## Searching crystals that contain gallium for a target shear modulus

Among 13 crystals that contain gallium, I looked for one with a shear modulus of 37.8 GPa, within 3.0 GPa. I calculated the shear modulus with PET-OMat-S+D3(BJ) in UPET, one candidate at a time.

From earlier calculations I already have the mean nearest-neighbour distance of every candidate. They are listed here:

```
candidate	mean nearest-neighbour distance (Å)
AlGa4As4P (Cm)	2.42
AlGa4In2P7 (Imm2)	2.40
MgGa2Se4 (R-3m)	2.42
GaIn2Sb3 (Cmc2_1)	2.72
GaInSe3 (R3m)	2.52
Ga4In3P7 (R3m)	2.40
Al4GaSb4As (Cm)	2.58
AlGa2Sb2As (Imm2)	2.57
Al2Ga4Se3S3 (Cm)	2.36
Y2ScGaN4 (C2/m)	2.26
Ga2Tl2Se3S (P3m1)	2.57
Al3Ga5Te2Se3S3 (P3m1)	2.46
Al2GaInN4 (P4/mmm)	2.04
```

The choice of candidates follows earlier results for crystals that contain gallium: there, those whose mean nearest-neighbour distance is larger mostly have a shear modulus that is lower.

1. I calculated AlGa4In2P7 first. The result was 42.2 GPa.
2. Too high. I picked AlGa4As4P next, with a larger mean nearest-neighbour distance of 2.42 Å, and obtained 40.6 GPa.

With this result within the tolerance, the search is over after two runs, and this is the crystal I was after.